The target was an effective hole mass of 0.927 mₑ for AlH3 (R-3c), within 0.020 mₑ, reached by varying the pressure. The calculations used vdW-DF-C09 in SIESTA 5.4.2. Runs were possible only at 0, 5, 10, 15 and 20 GPa.

At 0 GPa, the first run gave 1.087 mₑ. Since the opening run sat at the edge of the available settings and came out too high, only one direction was left to search. 5 GPa followed and returned 0.928 mₑ. The tolerance was met at this point, and the search for 0.927 mₑ was complete.